The aim is to find the thickness of a film with (110) faces at which the minimum direct gap of BaS (rock salt) reaches 2.32 eV, within 0.03 eV. Calculations with PBE in CP2K are used to answer this. The geometries come from an earlier relaxation with LDA. Calculations are available only at 4.4, 8.9, 13.3 and 17.8 Å, so the question can be answered only for these settings.

At 4.4 Å, the initial calculation yields 2.53 eV.
Because the opening run at the extreme end of the range already produced a value above the target, the search could move in one direction only. At 8.9 Å the result was 2.34 eV.
This lies within the tolerance, and the search ends.